The goal is the pressure at which CaZn2Sb2 (P-3m1) has a volume per atom of 25.75 Å³, to within 0.04 Å³. Each run uses SevenNet-0 in SevenNet. The choice of setting is limited to 0, 0.5, 1 and 1.5 GPa.

We start at 1.5 GPa and get 25.46 Å³.

So far the result is too low. We know that pressure lowers the volume per atom. That points to 0.5 GPa, which gives 26.03 Å³.

A straight line through the last two runs reaches the target near 0.99 GPa. The nearest available setting is 1 GPa, which gives 25.74 Å³.

Close enough to the target of 25.75 Å³. The search ends after three runs.